## Which pressure gives LaGaO3 (R-3c) the band gap we want

So for LaGaO3 (R-3c), we're looking for the pressure where the band gap comes out at 3.57 eV, within 0.02 eV. The runs are PBEsol, done in the unnamed plane-wave code. Runs are possible at -2, -1, 0, 0.3, 0.7, 1.5, 3, 5, 7.5 and 10 GPa. That's the full list.

At 0 GPa, the result is 3.70 eV. That's our starting point. That's too high. One run doesn't tell us which way to go. So we try -1 GPa next. It gives 3.64 eV. The straight line through the last two results reaches the target near -2.17 GPa. So next is -2 GPa, the closest we have. That gives 3.58 eV. That is close enough to 3.57 eV. The search is done after three runs.